This section determines the biaxial strain in the (001) plane for which the volume per atom of MgHgS2 (P-4m2) is 24.983 Å³ within 0.020 Å³. All runs use PET-OMat-S in UPET 0.3.1. Runs are available at -2, -1, 0, +1 and +2 % and at no intermediate or further settings.

Starting at 0 %, the calculated value is 24.914 Å³. The result so far is too low. Since stretching a crystal usually gives it more volume, the next run used +2 %, which gave 25.119 Å³. The straight line through the two most recent results crosses the target at about +0.7 %. At +1 %, the nearest setting available, the result is 25.026 Å³. The search ends without a setting that fits. Between 0 % and +1 %, two neighbouring settings, the result passes 24.983 Å³, yet neither is close enough. The best is +1 % at 25.026 Å³. Interpolating linearly gives about +0.6 % for the target.